## The biaxial strain in the (0001) plane at which AlBAs2 (R3m) reaches a given phonon-limited hole mobility at 300 K in the strained plane

The runs below search for the biaxial strain in the (0001) plane that gives AlBAs2 (R3m) a phonon-limited hole mobility at 300 K in the strained plane of 909 cm²/(V s), allowing 9 cm²/(V s) either way. They were done with PBEsol in Quantum ESPRESSO. For the mobility, the bands were fitted to HSE06 in VASP, and the electron–phonon couplings come from a GGA in Quantum ESPRESSO. The data set contains runs for -0.8, 0, +0.8 and +1.6 %, and for no other settings.

Starting at 0 %, the calculation gives 852 cm²/(V s). The value is below the target, and a single run does not show the direction to take. A second run at +0.8 % gives 797 cm²/(V s). A linear estimate from the last two runs gives about -0.83 %. The next run is therefore at -0.8 %, the nearest available setting, and the result is 904 cm²/(V s). Since this falls within the tolerance, the search is complete.